Finding a crystal with a wanted formation energy among crystals that contain lithium

The aim is to find, among 8 crystals that contain lithium, a crystal whose formation energy is -0.8170 eV/atom within 0.0900 eV/atom. Each candidate is calculated in turn with PBE in VASP. The table lists the volume per atom for each candidate, taken from earlier calculations.

```
candidate	structure	volume per atom (Å³)
Li2MgPbP2O8	P-3	11.1
LiZrNbAu	Pmm2	18.0
Li2BiAsF12	P-1	13.9
LiCuCl2	P3m1	20.4
LiMg3Ag4	Im-3m	18.0
LiLu4Co	F-43m	23.8
LiLaSnP2	Pmmm	21.3
LiInIr4O8	F-43m	12.6
```

Earlier results for crystals that contain lithium show that those with a larger volume per atom mostly have a higher formation energy, and this guides the choice.

The first calculation, for LiCuCl2, gives -1.1376 eV/atom.

That is too low, so a crystal with a larger volume per atom comes next: LiLaSnP2, with 21.3 Å³. It gives -0.7579 eV/atom.

Its result matches the target of -0.8170 eV/atom within the tolerance, and the search stops after two runs.